Out of 9 crystals of space group P2/m, we look for a crystal whose formation energy comes to -2.4478 eV/atom, allowing 0.1000 eV/atom. Its formation energy is computed candidate by candidate with SevenNet-l3i5 in SevenNet. We already have the mean atomic mass for all candidates, and it is listed below.

| candidate | mean atomic mass (u) |
|---|---|
| SiGe5 | 65 |
| Zr2GeSnO8 | 42 |
| YScIn2N4 | 52 |
| Mn3FeSb4 | 88 |
| AlCuSb4O12 | 43 |
| LuYF6 | 47 |
| Fe2CoNi | 57 |
| ZrHfCN | 74 |
| Co4NiCu2Pt | 77 |

Among crystals of space group P2/m, a higher mean atomic mass has mostly gone together with a higher formation energy in earlier results, and the search uses this to decide which candidate to try.

For the first candidate, SiGe5, the formation energy is found to be 0.0002 eV/atom. That result is too high, so a crystal with a lower mean atomic mass comes next: Zr2GeSnO8, whose mean atomic mass is 42 u. It gives -2.4160 eV/atom. This crystal is therefore the one the search was looking for.